### The refractive index of crystals that contain indium and a search for a set value

We look for a crystal among 11 crystals that contain indium with a refractive index of 2.21. A result within 0.04 counts. Each candidate is calculated on its own with PBEsol in VASP 6.6.1.

For each candidate, the minimum direct gap is already known from earlier calculations. The table shows these values.

| candidate | structure | minimum direct gap (eV) |
|---|---|---|
| GaInB2N4 | P2/m | 2.2 |
| NaInBrCl | P4mm | 2.4 |
| Sc2GaInN4 | P2/m | 1.8 |
| Al2InN3 | Immm | 2.5 |
| Li2ScInO4 | I-4m2 | 3.3 |
| TaInO4 | P2/c | 3.8 |
| In2MoO6 | P-31m | 2.1 |
| Sc2AlIn3N6 | C2/m | 2.1 |
| Cs2LiInCl6 | Fm-3m | 2.9 |
| VInO4 | C2/m | 3.0 |
| ScAlIn2N4 | Cm | 1.9 |

I used a trend from earlier results for crystals that contain indium. In these, a larger minimum direct gap mostly comes with a lower refractive index. The search begins with Cs2LiInCl6. Its refractive index is 1.79. The result is below the target. The next candidate should have a smaller minimum direct gap. We choose GaInB2N4, at 2.2 eV. It gives 2.33. We draw a straight line through the last two results. It meets the target at a minimum direct gap of about 2.4 eV. The nearest remaining crystal is NaInBrCl (2.4 eV). Its result is 2.22. This result is within the tolerance, so the search is over. This is the crystal we wanted.